The goal is an ionisation energy of 6.5 eV, within 0.1 eV. There are 14 films with (11-20) faces to choose from, and each is calculated with r2SCAN in the unnamed code only when needed. For each candidate, the band gap was obtained in earlier calculations. The values are collected here.

| candidate | crystal structure | film | band gap (eV) |
|---|---|---|---|
| Al4C3(11-20) | R-3m | 5.0 Å | 0.484 |
| Al2InN3(11-20) | P3m1 | 8.1 Å | 1.440 |
| GaInSb2(11-20) | P3m1 | 9.1 Å | 1.161 |
| TiO2(11-20) | P6_222 | 9.5 Å | 3.398 |
| MgBe2As2(11-20) | P-3m1 | 11.3 Å | 1.170 |
| MgO(11-20) | wurtzite | 16.5 Å | 3.858 |
| AlP(11-20) | wurtzite | 9.7 Å | 2.294 |
| KHgAs(11-20) | P6_3/mmc | 4.5 Å | 1.391 |
| SiGe(11-20) | wurtzite | 7.9 Å, H-capped | 2.012 |
| Zn3CdS4(11-20) | – | 8 Å, S at the surface | 2.775 |
| WMoSi2C4(11-20) | P3m1 | 4.6 Å | 0.290 |
| BaAgBi(11-20) | P6_3/mmc | 4.9 Å | 1.012 |
| Mg2ZnCdO4(11-20) | P3m1 | 5.0 Å | 2.240 |
| CaRu2O6(11-20) | P-31m | 10.4 Å | 0.269 |

Earlier results for films with (11-20) faces show that those with a larger band gap mostly have a higher ionisation energy, and this guides the choice.

Starting with TiO2(11-20), the result is 7.6 eV.

Too high. A smaller band gap is needed, so AlP(11-20) (2.294 eV) is next, giving 6.0 eV.

The last two results, joined by a straight line, point to a band gap of about 2.639 eV. Of those left, Zn3CdS4(11-20) with 2.775 eV is nearest. It yields 6.4 eV.

Since the result lies within the tolerance, the search is over and this crystal is the one sought.